I ask at which pressure the transverse speed of sound of C (diamond) reaches 11.537 km/s, within 0.005 km/s, and answer this with PET-OMAD-S calculations in UPET. For this question I was limited to 0, 3, 6, 9 and 12 GPa.

I begin at 0 GPa, where I find 11.514 km/s.

I began at an extreme of the setting range and obtained a value below the target. That left settings on one side only, and I continued with 6 GPa, which yielded 11.558 km/s.

Following a straight line through the last two runs, the target should lie near 3.1 GPa. The nearest available setting, 3 GPa, gives 11.536 km/s.

With 11.536 km/s at 3 GPa, the target of 11.537 km/s is reached after three runs.